# Locating the biaxial strain in the (001) plane at which Mn3PtN (P-4m2) attains a required density of states near the Fermi level

We sought the biaxial strain in the (001) plane at which the density of states near the Fermi level of Mn3PtN (P-4m2) reaches 0.97 states/eV per atom, within 0.01 states/eV per atom, using LDA calculations in SIESTA 5.4.2. All calculations used structures that had been relaxed beforehand with PBEsol. Runs are available at -3.6, -2.4, -1.2 and 0 % and at no other settings.

At -1.2 %, the calculated value is 0.94 states/eV per atom.

As the result lies below the target and one point alone does not show which way to proceed, we tried -2.4 % next, obtaining 0.97 states/eV per atom. As this falls within the tolerance, the search stops, having taken two runs in total.